The question is which strain along [1-100] under uniaxial stress gives CdSnSb2 (R3m) a volume per atom of 33.47 Å³, within a tolerance of 0.01 Å³. Each step is a calculation with LDA, carried out in CP2K. Because runs can only be performed at -0.75, 0, +0.75 and +1.5 %, the question comes down to choosing among these settings.

Starting at 0 %, the calculation returns 33.41 Å³.

So far the result is too low. Physics offers a guide here: stretching a crystal usually gives it more volume. Following that hint, the next run uses +0.75 % and yields 33.47 Å³. The result sits close enough to the target to count as a hit, and the search finishes after two runs.